The question here is which of 10 crystals that contain nitrogen has a band gap of 1.4 eV, within 0.2 eV. The band gap is calculated with r2SCAN+D3(BJ) in the unnamed code, one candidate at a time.

The table below gives the mean atomic mass of every candidate, which is known beforehand.

| candidate | mean atomic mass (u) |
|---|---|
| Ba2SiGeN4 (I-4) | 53.9 |
| YScInN3 (P3m1) | 48.5 |
| Y3Sc4N7 (C2/m) | 38.9 |
| Ca2PN3 (Cmce) | 25.5 |
| H4CN2O (P2_12_12) | 7.5 |
| LiC2N3 (Cmcm) | 12.2 |
| AlN (P6_3/mmc) | 20.5 |
| Nb2CN (Pm) | 53.0 |
| Al2Ga3InN6 (C2/m) | 38.5 |
| CuCNO (P6_3mc) | 26.4 |

The choice is guided by what earlier results show for crystals that contain nitrogen: where the mean atomic mass is higher, the band gap is mostly smaller.

The first candidate is H4CN2O, whose band gap comes out at 6.0 eV.

Since the result exceeds the target, the next choice is YScInN3, whose mean atomic mass of 48.5 u is higher. It yields 1.5 eV.

This crystal is the one the search was for. It took two runs to find it.